We want to find the biaxial strain in the (001) plane at which the density of GeSnO4 (P2_1/c) reaches 7.15 g/cm³, within 0.02 g/cm³. We answer this with calculations using rigid-ion Morse in LAMMPS. Only the following settings are possible for the runs: -1.6, -0.8, 0, +0.8 and +1.6 %.

We begin with a run at 0 %. It gives 7.07 g/cm³. The result was too low, so the setting had to change. From physics, stretching a crystal usually lowers its density. This points to -0.8 %, which gave 7.15 g/cm³. This is within the tolerance, and the search is finished.